## Finding the pressure that gives SiC (P3m1) a chosen volume per atom

Using rev-vdW-DF2 in VASP 6.6.1, we look for the pressure at which SiC (P3m1) has a volume per atom of 10.95 Å³, give or take 0.01 Å³. Calculations are available only at the following settings: 0, 0.5, 1 and 2 GPa.

A first run at 2 GPa yields 10.83 Å³. The next run uses 0.5 GPa. It was chosen because the value so far is too low and because pressure lowers the volume per atom. The result is 11.01 Å³.

From a straight line through the last two points, the target should lie near 1.00 GPa. The nearest setting we can use is 1 GPa, and it gives 10.95 Å³. Since this is close enough to 10.95 Å³, within the tolerance, no further runs are needed. The search took three runs in total.